The runs below search for the strain along [111] under uniaxial stress that gives SiGe (zinc blende) a density of 3.983 g/cm³, allowing 0.005 g/cm³ either way. They were done with Tersoff in LAMMPS. Within this data set, results can only be looked up at -2, -1, 0, +1 and +2 %.

Starting at -1 %, the calculation gives 3.956 g/cm³.

The value so far is too low. Since stretching a crystal usually lowers its density, the next run uses -2 %, which gives 3.981 g/cm³. This meets the target of 3.983 g/cm³ within the tolerance. The search took two runs in total.